**The strain along [001] under uniaxial stress at which V3Mn (Cmmm) reaches a target Fermi velocity**

The aim was to find the strain along [001] under uniaxial stress that brings the Fermi velocity of V3Mn (Cmmm) to 3.691 ×10⁵ m/s, within 0.006 ×10⁵ m/s. The calculations used PBE in VASP 6.6.1. Runs can be performed at -1.2, 0, +1.2 and +2.4 %, and at no other setting.

At +1.2 %, the first calculation gave 3.632 ×10⁵ m/s.

The result fell short of the target. A second run at −1.2 % was needed to see which way to move, and it gave 3.692 ×10⁵ m/s. This run, at −1.2 %, gave 3.692 ×10⁵ m/s and met the target. In total, the search took two runs.